### Using thickness of a film with (11-20) faces to adjust the electron affinity of Mg3HgTe2S2 (P3m1)

The goal is an electron affinity of 3.66 eV for Mg3HgTe2S2 (P3m1), with a tolerance of 0.02 eV. We vary the thickness of a film with (11-20) faces and calculate each case with PBEsol in GPAW. Only a fixed set of settings can be run: 4.3, 6.5, 8.6 and 10.8 Å.

At 10.8 Å, the starting point, the value comes out as 3.70 eV. The first setting tried was the outermost one available. The value it produced was too high. Only one direction is left open. The next run uses 8.6 Å and returns 3.66 eV. This meets the target of 3.66 eV within the tolerance. The search took two runs.